We look for a crystal with a maximum zone-centre phonon frequency without LO shift of 739.5 cm⁻¹, within 20.0 cm⁻¹, among 9 crystals that contain silicon. Each candidate is calculated separately with r2SCAN, using the unnamed plane-wave code.

For each candidate, the mean nearest-neighbour distance has been computed before. The following table lists these values.

```
candidate	mean nearest-neighbour distance (Å)
Si3Sn (P-4m2)	2.4398
K2SiF6 (Fm-3m)	1.9541
TiSi (Cmmm)	2.6366
Ti3VSi2Ge2 (Pmmm)	2.5735
Si3Ge4Sn (R3m)	2.4222
CaSiF6 (Fm-3m)	1.7594
Fe2CoSi (F-43m)	2.4099
ZrSiO4 (P2)	1.7085
Sr3TaIn3Si2O14 (P321)	1.9049
```

Among crystals that contain silicon, a larger mean nearest-neighbour distance has mostly gone together with a lower maximum zone-centre phonon frequency without LO shift in earlier results, and the search uses this as a guide. Starting with TiSi, we obtain 366.4 cm⁻¹. As the result falls short of the target, we turn to a crystal with a smaller mean nearest-neighbour distance, namely K2SiF6 (1.9541 Å), which yields 733.2 cm⁻¹. This is the crystal the search was looking for, so no further candidates need to be checked.